We look for the share of Co replaced by Fe that brings the lattice parameter a of MnCo2Si (Heusler) to 5.5111 Å, within 0.0006 Å, using LDA calculations in VASP 6.6.1. We can compute the crystal only at 0, 6.25, 12.5 and 25 %.

A first calculation at 25 % yields 5.5007 Å. No setting lies past the first one, and that first run gives a value that is too low. The search therefore turns to the remaining side and tries 6.25 %, which produces 5.5097 Å.

The last step went the right way but not far enough, so we move on to 0 %. It gives 5.5129 Å. The target of 5.5111 Å lies between the results for 0 % and 6.25 %, two neighbouring settings, yet neither result falls within the tolerance. The closer one is 6.25 %, with 5.5097 Å. A straight line between the two results reaches the target at about 3.5 %.

Here are all the runs, in the order they were made.

| share replaced (%) | a (Å) |
|---|---|
| 25 | 5.5007 |
| 6.25 | 5.5097 |
| 0 | 5.5129 |